We look for the biaxial strain in the (0001) plane at which the density of TiSn2S6 (P-3m1) equals 4.24 g/cm³, allowing a tolerance of 0.01 g/cm³. The answer comes from calculations with PBE+D3(BJ) in VASP. Calculations are available only at the following settings: -1.6, -0.8, 0, +0.8 and +1.6 %.

At +1.6 %, the starting point, the result is 4.09 g/cm³. Because stretching a crystal usually lowers its density, a result that is too low tells us which side to search on. The next run uses +0.8 % and gives 4.13 g/cm³. The last two results, joined by a straight line, reach the target at about -1.40 %. Taking the nearest available setting, -1.6 %, gives 4.26 g/cm³. With the target bracketed by the runs at -1.6 % and +0.8 %, the next setting is 0 %, between them. This gives 4.17 g/cm³. Since the target falls between the values at -1.6 % and 0 %, we try -0.8 %, which lies between them, and obtain 4.21 g/cm³. The target of 4.24 g/cm³ lies between the results for -1.6 % and -0.8 %, which are neighbouring settings, but neither result is within the tolerance. The closer of the two is -1.6 %, at 4.26 g/cm³. A straight line between the two results reaches the target at about -1.28 %.